The task is to identify which of 13 hafnium vacancies reaches a defect formation energy of 5.02 eV within 0.60 eV. Calculations with PET-OMat-S in UPET 0.3.1 treat one candidate at a time. For each candidate, the outward shift of the neighbours is known from earlier calculations and is given below.

```
candidate	crystal structure	defect	mean outward shift of neighbours (Å)
HfSnO4	Cmmm	Hf vacancy, cell of 23 atoms	0.155
Hf3TeS5	–	Hf vacancy (6-fold site), sheet, cell of 26 atoms	0.326
HfMoC	P3m1	Hf vacancy, cell of 26 atoms	0.103
HfB2	P6/mmm	Hf vacancy, cell of 23 atoms	-0.013
HfTiO4	I-4m2	Hf vacancy, cell of 29 atoms	0.161
ZrHf2TiO8	P-42m	Hf vacancy, cell of 23 atoms	0.203
HfSeS	–	Hf vacancy, sheet, cell of 35 atoms	0.145
SrHfN2	R-3m	Hf vacancy, cell of 27 atoms	0.300
Hf2Ti2P3	R3	Hf vacancy (next to 6 P and 3 Ti), cell of 27 atoms	-0.045
YZrHf2	Pmm2	Hf vacancy (next to 6 Hf, 2 Y and 4 Zr), cell of 31 atoms	0.034
ZrHfTiN3	P3m1	Hf vacancy, cell of 23 atoms	0.097
Hf5CN4	R-3m	Hf vacancy (site 2 of 3), cell of 29 atoms	0.080
HfC	I4/mmm	Hf vacancy, +1% biaxial strain in the (001) plane, cell of 31 atoms	0.115
```

Among hafnium vacancies, a larger outward shift of the neighbours mostly goes with a higher defect formation energy, according to earlier results. The search makes use of this. Starting with the Hf vacancy in SrHfN2, the defect formation energy is found to be 10.75 eV. The result lies above the target. The search therefore moves to the Hf vacancy in ZrHf2TiO8, whose outward shift of the neighbours is smaller at 0.203 Å, and obtains 16.19 eV. Contrary to the rule of thumb, the Hf vacancy in ZrHf2TiO8 lies further from the target than the previous candidate. Other factors besides the outward shift of the neighbours evidently matter, and the search goes on. Because the result is too high, the Hf vacancy in HfB2 is calculated next. Its outward shift of the neighbours of −0.013 Å is smaller, and it yields 5.03 eV. This crystal matches the target 5.02 eV, so the search stops here after three runs.